Calculations with PBEsol in the unnamed plane-wave code were used to find the biaxial strain in the (0001) plane at which HfSiC2 (P6_3mc) has a mean nearest-neighbour distance of 1.9465 Å, within 0.0006 Å. Runs can be performed at -1.6, -0.8, 0, +0.8 and +1.6 %, and at no other setting.

We started at 0 % and obtained 1.9450 Å. So far the result is too low. It is known that stretching a crystal usually moves its atoms apart. The search therefore moves to +1.6 %. There the value is 1.9511 Å.

Because the target lies between the results for 0 % and +1.6 %, we chose +0.8 % in between. This run gave 1.9481 Å. No available setting meets the tolerance. The results for 0 % and +0.8 %, two adjacent settings, lie on either side of 1.9465 Å. The better of these is 0 %, giving 1.9450 Å. Interpolating linearly between them, the target would be reached at about +0.39 %.